Calculations with PBE in VASP 6.6.1 were made, one candidate at a time, to find which of 11 crystals of space group P-3m1 had a net spin moment per atom outside the frozen 4f shells of 1.009 μB within 0.040 μB. The table below lists the volume per atom of each candidate, taken from earlier calculations.

| candidate | volume per atom (Å³) |
|---|---|
| Sm7V6Al7 | 21.31 |
| Dy2CoP2 | 19.08 |
| TbAlFe2 | 16.52 |
| NdTaFe4 | 15.05 |
| Dy2MnFe4Ge8 | 15.82 |
| Tb3Tl2Ni2P4 | 21.77 |
| Pr3Mn7C2 | 15.04 |
| Pr2Ho2Co2As5 | 22.24 |
| Er4Co2P5 | 18.78 |
| Pr2Nd2Cr2As5 | 24.82 |
| Sm3Co2Cu2P4 | 17.65 |

Among crystals of space group P-3m1, earlier results had shown that the net spin moment per atom outside the frozen 4f shells was mostly smaller where the volume per atom was larger. The candidates were picked with this in mind.

The first candidate was Dy2CoP2, with a net spin moment per atom outside the frozen 4f shells of 0.000 μB. This was too low, so a crystal with a smaller volume per atom came next: Pr3Mn7C2, whose volume per atom was 15.04 Å³. It gave 0.988 μB. That result was within the tolerance, and the search among the crystals ended with this one.